### Finding a crystal with a set change in volume per atom among point defects in crystals that contain arsenic

Which of 10 point defects in crystals that contain arsenic has a change in volume per atom of -0.81 %, within 0.10 %? We calculate the change in volume per atom one candidate at a time with PBE in Quantum ESPRESSO.

Earlier calculations give the following values of distance to the site's neighbours for the candidates:

| candidate | crystal structure | defect | mean distance to neighbours (Å) |
|---|---|---|---|
| In3SbAsP | Cm | 16.7% S | 2.7349 |
| CaCo2As2 | I4/mmm | 25% Ge | 2.3416 |
| GaInAsP | P3m1 | 25% Hg | 2.5875 |
| In3BAs4 | Pm | 16.7% Fe | 2.4943 |
| ZrAs2 | Pnma | 12.5% Ge | 2.8725 |
| BaRh2As2 | I4/mmm | 25% Pt | 2.5278 |
| Nb3AsP2 | C2 | 12.5% Si | 2.6057 |
| SrNi2As2 | I4/mmm | 10% P, +3% biaxial strain in the (001) plane | 2.2355 |
| TiAs | P6_3/mmc | Sb-doped, cell of 32 atoms | 2.7145 |
| Ga5AsP4 | Imm2 | 20% Si | 2.2930 |

We choose candidates with one rule in mind: in earlier results for point defects in crystals that contain arsenic, those with a larger distance to the site's neighbours mostly had a larger change in volume per atom. The calculation for ZrAs2 with 12.5% Ge, our first candidate, gives a change in volume per atom of -0.30 %. That result is too high, so a crystal with a smaller distance to the site's neighbours comes next: In3SbAsP with 16.7% S, whose distance to the site's neighbours is 2.7349 Å. It gives -0.77 %. This crystal meets the target, and the search ends after two runs.